Which of 12 films that contain gallium has an ionisation energy of 6.20 eV, to within 0.09 eV? Each candidate is calculated in turn with PBE in SIESTA 5.4.2. The geometries come from an earlier relaxation with PBEsol. The band gap of each candidate, known from earlier calculations, is listed below.

```
candidate           crystal structure   film  band gap (eV)
GaPO4(100)                        I-4  7.4 Å          3.228
GaIn4Sb3As2(11-20)                R3m  8.9 Å          0.929
AlGaIn3As5(11-20)                 R3m  8.4 Å          1.190
Al2GaAsP2(11-20)                 P3m1  5.9 Å          0.356
GaInSbAs(11-20)                  P3m1  6.5 Å          0.734
AlGaAsN(11-20)                   P3m1  7.1 Å          0.604
ScGaN2(11-20)                    P3m1  6.7 Å          2.111
Ga3Sb2As(11-20)                  P3m1  8.5 Å          0.792
AlGaO3(001)                      C2/m  5.6 Å          2.135
GaInO3(0001)                      R-3  9.4 Å          1.986
Ga2SiGeO7(010)                     Cm  4.1 Å          1.801
GaN(10-10)                   wurtzite  5.5 Å          2.045
```

For films that contain gallium, previous results suggest that the ionisation energy is mostly higher when the band gap is larger, and the candidates are chosen with this in mind.

Starting with AlGaAsN(11-20), the result is 4.85 eV.

As the result is too low, the search moves to a larger band gap, choosing Ga2SiGeO7(010) (1.801 eV). This gives 6.20 eV.

With this result the crystal sought has been found, and the search ends.